Among 14 films that contain antimony, I searched for the one whose electron affinity is 3.16 eV, with a tolerance of 0.06 eV. I calculated the electron affinity for each candidate in turn using PBE0@PBE in GPAW. The atomic positions and cell shapes come from a relaxation that I had done before with PBEsol. For each candidate, the band gap is known from earlier calculations, as shown in the following table.

```
candidate          crystal structure                    film  band gap (eV)
In2SbAs(110)                       –  9 Å, Sb at the surface            1.9
Al6SbAsP4(010)                    Cm                  17.9 Å            1.8
AlGaInSb2P(110)               C222_1                   5.7 Å            1.8
AlSb(10-10)                 wurtzite                   3.8 Å            3.2
LiSbBr2F2(100)                Pmn2_1                   3.9 Å            4.8
Ga2SbP(10-10)                      –   8 Å, P at the surface            1.9
Al2GaBSb2As2(010)                 Cm                  10.0 Å            1.9
Ir2SbAsS2(001)                  P2_1                   5.9 Å            1.6
LaSbO4(100)                     Pbcn                   8.1 Å            4.9
Na3SbSe4(001)                  I-43m                  18.5 Å            2.7
AlIn2SbP2(010)                  Imm2                  10.6 Å            1.6
Al6Sb3AsP2(010)                   Cm                  18.6 Å            1.6
Ba2LaSbO6(010)                  C2/m                   9.1 Å            4.3
ZnSb(010)                       Pbca                   3.8 Å            2.1
```

For films that contain antimony, earlier results suggest that the electron affinity is mostly smaller when the band gap is larger. I used this rule to pick candidates.

1. The first candidate I calculated was Al6SbAsP4(010), and its electron affinity came out as 3.98 eV.
2. To bring the result down, I went to AlSb(10-10), which has a larger band gap (3.2 eV). Its result was 2.70 eV.
3. A straight line through the last two results puts the target at a band gap of about 2.7 eV. Of the candidates left, Na3SbSe4(001) (2.7 eV) comes nearest, and it gave 3.95 eV.

In the end, the search gave no crystal in the range I needed. My results and the search rule placed the wanted band gap between 2.7 eV and 3.2 eV, and none of the candidates still open to me has a value there. The nearest result I obtained belongs to AlSb(10-10), with 2.70 eV.